At which share of Te replaced by As does MoTe2 (sheet) reach a distance to the site's neighbours of 2.567 Å, within 0.006 Å? We settle this with r2SCAN calculations done in VASP 6.6.1. The calculations can be done at 0, 4.17, 7.14 and 12.5 % and at no other settings.

A first run at 0 % yields 2.727 Å.

The first run already used the setting at the end of the range, and its value came out too high. Only settings on one side remain, so the next run used 7.14 %, which gave 2.550 Å.

With the target lying between the results at 0 % and 7.14 %, the next setting is 4.17 %, and it yields 2.564 Å.

This lies close enough to the target value of 2.567 Å, so no further runs are needed.